### Picking one of the crystals of space group Fm-3m by its band gap

Which of 12 crystals of space group Fm-3m reaches a band gap of 1.261 eV, within 0.200 eV? We compute candidates one by one using HSE06 in VASP 6.6.1. The structures come from an earlier relaxation with PBEsol, a different method from the one used here.

For guidance we list the known mean atomic mass of each candidate:

<table>
<tr><th>candidate</th><th>mean atomic mass (u)</th></tr>
<tr><td>La2TiMnS6</td><td>57.3</td></tr>
<tr><td>Rb2KCrF6</td><td>37.6</td></tr>
<tr><td>Cs2CdPbCl6</td><td>79.8</td></tr>
<tr><td>Ca2ZrTiO6</td><td>31.5</td></tr>
<tr><td>Cs2TiCl6</td><td>58.5</td></tr>
<tr><td>Cs2NaScBr6</td><td>81.3</td></tr>
<tr><td>Ba2YTaO6</td><td>64.1</td></tr>
<tr><td>PbAsO3</td><td>66.0</td></tr>
<tr><td>Sr2ZrTiO6</td><td>41.0</td></tr>
<tr><td>In3Sb</td><td>116.6</td></tr>
<tr><td>Ba2ZrTiO6</td><td>51.0</td></tr>
<tr><td>Rb2NaAlF6</td><td>33.5</td></tr>
</table>

For crystals of space group Fm-3m, earlier results link a higher mean atomic mass to a smaller band gap in most cases. That guides which candidate comes next.

We start with Sr2ZrTiO6 and get 3.962 eV. Above target, so a higher mean atomic mass is next: PbAsO3 (66.0 u) gives 1.183 eV. That matches 1.261 eV, and the search ends with this crystal after two runs.